Aim of this series: the biaxial strain in the (100) plane giving Ba2LaNbO6 (C2/m) a density of 6.13 g/cm³ within 0.01 g/cm³, found from runs with PBE in VASP 6.6.1. Only the settings -1, 0, +1 and +2 % were available for runs.

The series began at 0 %, with a result of 6.05 g/cm³. Result too low. Because stretching a crystal usually lowers its density, the search moved to -1 %, which returned 6.13 g/cm³. The result lay within the tolerance, so the search stopped there.